### Selecting from crystals of three elements by band gap

Search over 14 crystals of three elements for a band gap of 0.87 eV, within 0.10 eV. One RPBE calculation per candidate, run in Quantum ESPRESSO 7.5. Before the calculations, each structure was relaxed using PBE.

The table lists the mean atomic mass, known beforehand, for each candidate.

```
candidate,structure,mean atomic mass (u)
KAgO,I4/mmm,54.32
TaAlO4,I-4m2,45.32
YInN2,P4/nmm,57.94
Mg3Al2N4,C2/c,20.32
Mn2ZnCd,P4/mmm,71.92
Si3GeO8,P3m1,23.74
HfNbC2,Fmmm,73.85
Sc2GeTe4,Cccm,96.13
SrTiO3,cubic perovskite,36.70
Al2SbAs,R3m,62.66
BaPbO3,Imma,78.51
Ta2AsP,Imm2,116.95
Lu4S3O3,Cm,84.41
LaPtBi,half-Heusler,180.99
```

The choice of candidates follows a trend seen earlier for crystals of three elements. Those with a higher mean atomic mass mostly have a smaller band gap.

First candidate: KAgO, band gap 1.59 eV.

Too high, so a crystal with a higher mean atomic mass is next: HfNbC2 (mean atomic mass 73.85 u). It gives 0.00 eV.

Linear estimate: target near mean atomic mass 63.16 u. Al2SbAs, at 62.66 u, is closest among those left and gives 0.44 eV.

From the last two results on a straight line, the target lies at about 51.72 u in mean atomic mass. The run on YInN2 (57.94 u) gives 0.81 eV.

This crystal meets the target within the tolerance. The search stops here.